Which pressure gives TiTaNbC3 (P-3m1) a lattice parameter c of 15.15 Å, to a tolerance of 0.01 Å? Runs with PBEsol in VASP settle the question. The available runs are limited to the settings 0, 2, 4 and 8 GPa.

At 0 GPa, the starting point, the result is 15.21 Å. Given that pressure usually shortens the lattice parameters, a value that is too high points towards 2 GPa. The run at that setting gives 15.18 Å.

Linear estimation from the last two runs suggests 4.0 GPa. Taking the nearest available setting, 4 GPa, one obtains 15.15 Å. That result lies within the tolerance, and the search is complete.

Table of runs, in order of execution:

```
pressure (GPa)  c (Å)
0               15.21
2               15.18
4               15.15
```